Question: at which biaxial strain in the (001) plane does the volume per atom of Ta (bcc) reach 18.27 Å³, within 0.03 Å³? I answer it with PBE calculations in GPAW. Runs are possible at -2, -1, 0, +1 and +2 % only, so I have to work with those points.

First run at -1 %: 18.13 Å³. Stretching a crystal usually gives it more volume. With the current value too low, that points me to 0 %, and the run there gives 18.28 Å³. The result matches the target of 18.27 Å³ closely enough, so I end the search. From interpolation between the runs, 18.27 Å³ itself would fall at about -0.07 %.